Here we search for the pressure that gives LiICl2 (R-3m) a lattice parameter a of 5.96 Å, with a tolerance of 0.04 Å, by running PET-OMat-S+D3(BJ) calculations in UPET 0.3.1. Runs are available at 0, 1.5, 3 and 4.5 GPa and at no other settings.

We start at 0 GPa and get 6.72 Å. A value that is too high can be corrected with some basic physics: pressure usually shortens the lattice parameters. So we move to 1.5 GPa. This gives 6.30 Å. From a linear estimate through the last two runs we get about 2.7 GPa, so we run at the nearest available setting, 3 GPa. It gives 6.09 Å. The straight line through our last two points crosses the target near 3.9 GPa. Running at 4.5 GPa, the closest setting, gives 5.95 Å. That result is close enough to 5.96 Å, and we can stop.